We search 11 crystals of space group Imm2 that contain phosphorus for a crystal with a Young's modulus of 153 GPa, accepting deviations up to 4 GPa. Each candidate is calculated separately with SevenNet-0 in SevenNet.

For each candidate, the formation energy is already known from previous calculations, as the table shows.

| candidate | formation energy (eV/atom) |
|---|---|
| Ga3SbAsP | -0.276 |
| Nb2AsP | -0.784 |
| In3As2P | -0.224 |
| Al2In3P5 | -0.380 |
| TaNb5As2P4 | -0.832 |
| AlGa4PN4 | -0.379 |
| Ga5As4P | -0.363 |
| Al3SbAsP | -0.412 |
| GaIn2As2P | -0.262 |
| In3SbAsP | -0.165 |
| Ta2AsP | -0.684 |

In earlier results for crystals of space group Imm2 that contain phosphorus, those with a higher formation energy have mostly shown a lower Young's modulus, and the selection of candidates relies on this. The calculation for Al3SbAsP, the first candidate, yields 71 GPa. Since the result lies below the target, we turn to a crystal with a lower formation energy, namely Nb2AsP at -0.784 eV/atom. It gives 153 GPa. The crystal therefore matches the target within the tolerance and is the one the search was looking for.